**LiAlO2 (R-3m): the strain along [0001] under uniaxial stress for a given density**

The task is to find the strain along [0001] under uniaxial stress at which LiAlO2 (R-3m) has a density of 3.531 g/cm³, within 0.007 g/cm³. The calculations use rigid-ion Morse in LAMMPS. Runs are possible only at -4.5, -3, -1.5 and 0 %.

The first run is at 0 % and gives 3.445 g/cm³.

So far the value is too low. It is known that stretching a crystal usually lowers its density. This points to -1.5 % as the next setting. The result is 3.481 g/cm³.

A straight line through the last two runs reaches the target near -3.6 %. The nearest available setting is -3 %, which gives 3.516 g/cm³.

The step helped but did not reach the target. A further step to -4.5 % gives 3.550 g/cm³.

The settings -4.5 % and -3 % are neighbours. The target 3.531 g/cm³ lies between their results. Neither result is within the tolerance. The closest is -3 %, with 3.516 g/cm³. A straight line between the two results reaches 3.531 g/cm³ at about -3.7 %.